**Setting the biaxial strain in the (001) plane to reach a chosen volume per atom in Cu5AuSn4Bi2 (Cm)**

At which biaxial strain in the (001) plane does the volume per atom of Cu5AuSn4Bi2 (Cm) come to 19.515 Å³? We accept results within 0.030 Å³. The calculations use PBEsol in VASP. The runs are limited to -2.25, -1.5, -0.75 and 0 %.

We start at 0 %. The result is 19.924 Å³. The value so far is too high. We know that stretching a crystal usually gives it more volume. So the next run used -0.75 %. It gave 19.743 Å³.

Fitting a straight line to the last two runs, we expect the target at about -1.69 %. We run at -1.5 %, as close as we can get. The result is 19.576 Å³. We moved in the right direction but did not reach the target. So we continue to -2.25 %. The result is 19.419 Å³. The settings -2.25 % and -1.5 % are neighbours. The target of 19.515 Å³ lies between their results. Neither result is within the tolerance. The closest one is -1.5 %, with 19.576 Å³. A straight line between the two results reaches the target at about -1.79 %.